### Finding the pressure that gives Zr (hcp) a chosen mean nearest-neighbour distance

Using PBEsol in VASP 6.6.1, we look for the pressure that brings the mean nearest-neighbour distance of Zr (hcp) to 3.138 Å, with a tolerance of 0.002 Å. The available settings are limited to 0, 1.5, 3 and 4.5 GPa.

Starting at 0 GPa, the result is 3.152 Å.

Our current value is too high, and pressure usually brings the atoms closer together. The search therefore moves to 1.5 GPa, which gives 3.138 Å.

The result falls within the tolerance, so the search is finished after two runs.